Using PBE in ABINIT, we looked for the strain along [010] under uniaxial stress at which the mean nearest-neighbour distance of Si6GeSn (Amm2) comes to 2.4200 Å, allowing a deviation of 0.0010 Å. Calculations are available only at -1.6, -0.8, 0, +0.8 and +1.6 %, so the answer is limited to these settings.

The search began at 0 %, where the value is 2.4106 Å.

It is known that stretching a crystal usually moves its atoms apart. As the value so far is too low, the search turned to +0.8 %, where the result was 2.4154 Å.

A linear estimate from the last two runs points to about +1.57 %. We used +1.6 %, as near to this as possible, and found 2.4204 Å.

This lies within the tolerance around the target of 2.4200 Å, so the search ends after three runs.

For reference, the runs just described are summarised below in the order in which they were performed.

```
strain (%)  mean nearest-neighbour distance (Å)
0                                        2.4106
0.8                                      2.4154
1.6                                      2.4204
```